We want to find the pressure at which the band gap of K2Zn3TeN2 (P6/mmm) comes to 0.81 eV, to within 0.01 eV, and use LDA calculations in VASP for this purpose. It is worth keeping in mind that the runs are limited to a fixed set of settings, namely 0, 0.5, 1 and 1.5 GPa.

The first run, at 0 GPa, gives 0.78 eV. Since the first run, made at the end of the range, gave a value that was too low, every setting that could raise it lies on the same side. We take 1 GPa next and find 0.84 eV. The linear estimate from the last two runs is about 0.50 GPa. The nearest available setting is 0.5 GPa, and there the value is 0.81 eV. Since this lies within the tolerance, no further runs are needed. In total the search took three runs.

The following table summarises the runs made, keeping the order in which they were done.

```
pressure (GPa),band gap (eV)
0,0.78
1,0.84
0.5,0.81
```